Target: a maximum zone-centre phonon frequency without LO shift of 244.1 cm⁻¹ ± 0.4 cm⁻¹ for GaInAs2 (P-4m2). Setting varied: biaxial strain in the (001) plane. Method: PET-MAD-S 1.6, run in UPET. The accessible settings are limited to -1.5, -0.75, 0, +0.75 and +1.5 %.

Starting at -0.75 %, the result is 241.4 cm⁻¹. The value is below the target, but one run cannot show the direction. At 0 % the result is 239.1 cm⁻¹.

By a straight line through the last two points, the target lies at about -1.63 %. -1.5 % is nearest and gives 244.1 cm⁻¹. That is within the tolerance. The search stops here, after three runs.